The bulk modulus of 14 crystals that contain lithium is computed candidate by candidate at the r2SCAN+D3(BJ) level in GPAW 26.7.0 until a value of 32.5 GPa within 1.0 GPa is obtained.

For each candidate, the volume per atom obtained in earlier calculations is summarised in the table below.

```
candidate     structure  volume per atom (Å³)
Li3Pb             Fm-3m                  17.9
LiPSe2             C2/m                  20.8
LiMg2Ag         Heusler                  17.8
Li2Te      antifluorite                  22.5
Li2Se      antifluorite                  17.5
Li3Ag             Fm-3m                  16.1
Li3As             Fm-3m                  13.8
LiIn          CsCl type                  18.6
LiZnP      half-Heusler                  15.1
Li3Ge             Fm-3m                  14.5
Li3In             Fm-3m                  17.7
Li6IBrCl4          Cmmm                  18.9
Li3Mg5            Im-3m                  20.3
LiMg          CsCl type                  19.6
```

Among crystals that contain lithium, a lower bulk modulus has mostly been found together with a larger volume per atom in earlier work. The selection is guided accordingly.

LiIn is calculated first and gives 38.7 GPa. As the result is too high, LiMg is calculated next, its volume per atom of 19.6 Å³ being larger. It yields 27.6 GPa. A straight line through the last two results places the target at a volume per atom of about 19.2 Å³. Of the remaining candidates, Li6IBrCl4 (18.9 Å³) lies closest and gives 31.9 GPa. With this value, the target of 32.5 GPa is reached, and this crystal was taken as the answer after three runs.